The target is a band gap of 5.687 eV for SiO2 (C2), with a tolerance of 0.010 eV. The biaxial strain in the (001) plane is varied between runs, each calculated with PBE in VASP. At settings other than -1.5, -0.75, 0, +0.75 and +1.5 %, no runs could be done.

The first run, at 0 %, gives 5.638 eV. This value is too low. Since a single run does not indicate in which direction to proceed, a second run is made at +0.75 %. It gives 5.582 eV.

By a linear estimate based on the last two runs, the target lies at about −0.66 %. The next run is therefore at −0.75 %, with the result 5.684 eV. This lies within the tolerance, and the search ends after three runs.

The runs are summarized below in the order in which they were performed.

```
strain (%)  band gap (eV)
0                   5.638
0.75                5.582
−0.75               5.684
```